At which share of Sn replaced by Ga does the volume per atom of BaSn5 (P6/mmm) hit 24.993 Å³, within 0.400 Å³? We find out by running SevenNet-0 calculations in SevenNet. For this study, runs are limited to 0, 20, 60, 80 and 100 %, with nothing in between.

First up is 60 %, giving 26.904 Å³. That is too high, and one run does not show which way to move, so the second run goes at 100 %. It gives 23.271 Å³. A linear estimate from the last two points puts the target near 81 %, so we run the closest setting, 80 %, and get 24.985 Å³. That is inside the tolerance, so the search stops here after three runs.

For reference, here are all the runs described above, in the order they were made:

```json
[
  {"share replaced (%)": 60, "volume per atom (Å³)": 26.904},
  {"share replaced (%)": 100, "volume per atom (Å³)": 23.271},
  {"share replaced (%)": 80, "volume per atom (Å³)": 24.985}
]
```